The target is a minimum direct gap of 1.338 eV for WMoTe3Se (P3m1), within 0.007 eV. We calculate with HSE06@PBE in GPAW to locate the pressure that gives it. We take the crystal structures as relaxed with rev-vdW-DF2 and do not relax them again. Runs are available at 0, 1, 2 and 3 GPa and at no other setting.

Our first run uses 0 GPa and returns 1.274 eV.

The opening run at the edge of the range returns a value below the target. That leaves settings on one side only, and 1 GPa comes next, with a result of 1.316 eV.

The value moves toward the target without reaching it, so the next run goes further, to 2 GPa, and yields 1.351 eV.

Between 1 GPa and 2 GPa, two adjacent settings, the result passes through 1.338 eV. Neither setting comes within the tolerance, and the search ends here. 2 GPa lies closest with 1.351 eV. A straight line through both results meets the target at about 1.6 GPa.